**Using the biaxial strain in the (110) plane to bring the volume per atom of TaN (I4_1md) to a chosen value**

We used ABINIT 10.8.3 with PBE to work out which biaxial strain in the (110) plane gave TaN (I4_1md) a volume per atom of 10.93 Å³, allowing 0.01 Å³ either way. Only the settings -1.5, -1, -0.5 and 0 % are admissible for the calculations.

To begin with we ran at −1.5 %, and the result was 10.69 Å³.

Since stretching a crystal usually gives it more volume, and our value was too low, we went to −1 % next. It came out at 10.77 Å³.

Going by a straight line through the two latest results, the target sat at roughly 0.00 %. The closest setting on offer was 0 %, which came out at 10.93 Å³.

This result was close enough to the target of 10.93 Å³, and the search ended after three runs.